## Matching a desired mean nearest-neighbour distance within crystals that contain lanthanum

Which of 12 crystals that contain lanthanum has a mean nearest-neighbour distance of 3.713 Å, within 0.040 Å? Candidates are calculated one at a time with PBE in VASP 6.6.1.

The mean atomic mass of each candidate is already known and is listed below.

```
candidate,mean atomic mass (u)
LaRu2P2 (I4/mmm),80.60
LaLu2YO6 (P4/mmm),67.38
La2ZnPd (P4/mmm),112.41
La2YAl3O9 (Cmmm),39.44
CaLa4ZnSe8 (I-4),92.35
LaNi2SiSn (I4mm),80.62
LaTa2AlSe8 (C2),96.63
La2HfSe2N2 (P-6m2),91.75
LaSm (R-3m),144.63
La2MgCu2 (P4/mbm),85.84
RbLaZrHfO6 (Cm),59.01
La2NiO4 (Cmce),57.22
```

We rely on a trend found in earlier results for crystals that contain lanthanum. A higher mean atomic mass there mostly comes with a larger mean nearest-neighbour distance. This trend informs which candidate to try.

For La2NiO4, the first candidate, the mean nearest-neighbour distance is 2.170 Å. Too low a result calls for a higher mean atomic mass. The candidate LaSm, at 144.63 u, gives 3.732 Å. This crystal meets the target within the tolerance. The search is complete.